A crystal with the wanted maximum zone-centre phonon frequency without LO shift among crystals that contain palladium

The task is to find, among 11 crystals that contain palladium, one with a maximum zone-centre phonon frequency without LO shift of 377 cm⁻¹ within 20 cm⁻¹. The maximum zone-centre phonon frequency without LO shift is calculated with PBE in Quantum ESPRESSO, candidate by candidate.

Known mean nearest-neighbour distance of the candidates, from earlier calculations:

```
candidate     structure  mean nearest-neighbour distance (Å)
CuPd          CsCl type                                 2.61
Hf2Pd            I4/mmm                                 2.89
YPdBi      half-Heusler                                 2.91
VPd3         Cu3Au type                                 2.76
Ag2PdO2            Immm                                 2.16
Li2PdH4          I4/mmm                                 1.81
CaPdF6              R-3                                 1.99
AuPd3        Cu3Au type                                 2.83
PdPtS2             P2/m                                 2.33
PdIrGe           P4/nmm                                 2.44
FePd          CsCl type                                 2.64
```

The choice is guided by earlier results for crystals that contain palladium: there, a larger mean nearest-neighbour distance mostly means a lower maximum zone-centre phonon frequency without LO shift.

The first candidate is PdPtS2, with a maximum zone-centre phonon frequency without LO shift of 431 cm⁻¹. Above target. The next candidate, CuPd, has a larger mean nearest-neighbour distance of 2.61 Å and gives 209 cm⁻¹. Linear estimate from the last two results: mean nearest-neighbour distance about 2.40 Å. Nearest remaining: PdIrGe, with 2.44 Å, giving 271 cm⁻¹. With all three runs done, the search has not reached its target of 377 cm⁻¹. The mean nearest-neighbour distance sought should fall between 2.33 Å and 2.44 Å, as the results and the search rule indicate, but the untried candidates all lie outside that range. The closest value, 431 cm⁻¹, belongs to PdPtS2.